Calculations with PBE in PySCF 2.15.1 are used to find out at which biaxial strain in the (0001) plane the minimum direct gap of AlGa2As3 (P3m1) equals 0.408 eV, to within 0.020 eV. Before these calculations, the structures had been relaxed with a different method, PBEsol. Calculations are possible at 0, +0.8, +1.6 and +2.4 %. Settings in between these values are not covered.

The starting point is 0 %, and the result there is 0.712 eV. Because the first run was made at an extreme setting and came out too high, every remaining choice lies on one side of it. The workflow therefore moves to +0.8 %, and this run returns 0.574 eV. The last two results define a straight line that reaches the target at about +1.76 %. Since the closest setting available is +1.6 %, the next run uses it and gives 0.416 eV. This value matches 0.408 eV within the tolerance, which ends the search.